Among 10 single layers, the aim is an electron affinity of 5.8 eV within 0.2 eV. Candidates are calculated one after another with revTPSS in VASP. With r2SCAN+D3(BJ), the crystal structures had been relaxed prior to the calculations reported here.

From earlier calculations, the band gap of every candidate is already known, as listed below.

```
candidate  band gap (eV)
WS2                  1.9
ZrSn3Se8             0.3
Zr2Se3S              0.6
FeSn2C6N6            3.9
As2Se3               0.7
In2TeSe              1.6
BiI3                 2.7
ZrSn3S8              0.9
AuBr                 2.2
Mg2H2O3              3.0
```

Among single layers, a larger band gap has mostly gone with a smaller electron affinity in earlier results, and the search uses this as a guide.

The search begins with Zr2Se3S, which gives 5.2 eV. Too low. Moving to a smaller band gap, the next choice is ZrSn3Se8 (0.3 eV), which yields 5.8 eV. The target of 5.8 eV is met within the tolerance by this crystal, and no further candidates are needed.